Which of 9 films that contain carbon has an electron affinity of 1.4 eV, within 0.1 eV? The electron affinity is calculated with PBE in GPAW, one candidate at a time.

From earlier calculations, the candidates have the following band gaps:

```json
[
  {"candidate": "SiGe2C3(010)", "crystal structure": "Cm", "film": "9.6 Å", "band gap (eV)": 0.17},
  {"candidate": "Al2TeC(11-20)", "crystal structure": "R3m", "film": "9.2 Å", "band gap (eV)": 0.49},
  {"candidate": "Si3Ge3SnC(010)", "crystal structure": "Cm", "film": "3.8 Å", "band gap (eV)": 0.72},
  {"candidate": "Li2CO3(001)", "crystal structure": "C2/c", "film": "5.8 Å", "band gap (eV)": 5.28},
  {"candidate": "Si3GeSnC3(11-20)", "crystal structure": "P3m1", "film": "6.8 Å", "band gap (eV)": 0.44},
  {"candidate": "Si5SnC6(10-10)", "crystal structure": "P31m", "film": "4.8 Å", "band gap (eV)": 0.23},
  {"candidate": "BaCO3(11-20)", "crystal structure": "R3m", "film": "5.4 Å", "band gap (eV)": 3.95},
  {"candidate": "SrC2(110)", "crystal structure": "I4/mmm", "film": "8.7 Å", "band gap (eV)": 1.79},
  {"candidate": "Ge5C(100)", "crystal structure": "Imm2", "film": "3.8 Å", "band gap (eV)": 0.74}
]
```

Earlier results for films that contain carbon show that a larger band gap mostly goes with a smaller electron affinity. This guides the choice.

First calculated is Al2TeC(11-20): 4.0 eV. The value exceeds the target, which points to a larger band gap. BaCO3(11-20), with 3.95 eV, gives 1.3 eV. This crystal fits the target, and no further candidates are needed.